Selecting from crystals of four elements by band gap

Candidates from 10 crystals of four elements are calculated one by one with PBE in ABINIT until one has a band gap of 1.68 eV within 0.10 eV. Before the calculations, each structure was relaxed with PBEsol.

The mean atomic mass of each candidate is already known:

```
candidate    structure  mean atomic mass (u)
ReWSn2S8          Pmm2                    72
Na2MoSiO6          R-3                    27
Hg2SiGeN4         P3m1                    70
K2TaNbO6        P4/mmm                    45
Pt3Te2Se2S2         P1                   118
YScGaN3           P3m1                    41
SrCaHf2O6       P4/mmm                    58
AlGaBN3           P3m1                    25
HfTiSi2Ge2        F222                    71
Pd4PtRuSi3          Pm                    90
```

Since earlier results for crystals of four elements show that a higher mean atomic mass mostly goes with a smaller band gap, the choice follows this trend. ReWSn2S8 comes first and gives 0.00 eV. The value falls short of the target, so YScGaN3, with a lower mean atomic mass of 41 u, comes next and gives 0.80 eV. This is too low, so a crystal with a lower mean atomic mass follows: AlGaBN3 (25 u), which gives 2.90 eV. From the last two results, a straight line suggests a mean atomic mass of about 34 u. Na2MoSiO6, with 27 u, is nearest among the rest and gives 1.60 eV. This result is within tolerance of the target, so this is the crystal sought.